**Locating the strain along [11-20] under uniaxial stress at which ZnCd2SeS2 (P3m1) attains a prescribed band gap**

We ask what strain along [11-20] under uniaxial stress brings the band gap of ZnCd2SeS2 (P3m1) to 1.37 eV, allowing a deviation of 0.01 eV. The answer is sought through calculations with r2SCAN in GPAW. The crystal structures used here had been relaxed beforehand with PBE. Only the settings 0, +1.2, +2.4 and +3.6 % are open to calculation, which means that the value in question has to be located within this fixed set.

A first calculation at 0 % yields 1.48 eV. The search began at an end of the available settings, where the result proved too high. With every remaining option on the opposite side, the natural next step was +2.4 %, and it produced 1.41 eV.

On a linear estimate based on the last two runs the target lies at roughly +3.8 %. Of the settings available, +3.6 % comes closest, and there the result is 1.37 eV. This meets the target 1.37 eV within the tolerance, which concludes the search after three runs.